At which biaxial strain in the (0001) plane does the density of InSbTeSe2 (R3m) come to 6.254 g/cm³, within 0.010 g/cm³? We answer this with PBE+D3(BJ) runs in the unnamed code. We can run the calculations only at -2, -1, 0, +1 and +2 %.

At 0 % the calculation returns 6.305 g/cm³. The value so far is too high. Since stretching a crystal usually lowers its density, the next run moves to +1 %, which gives 6.256 g/cm³. That lies close enough to 6.254 g/cm³, and the search ends after two runs.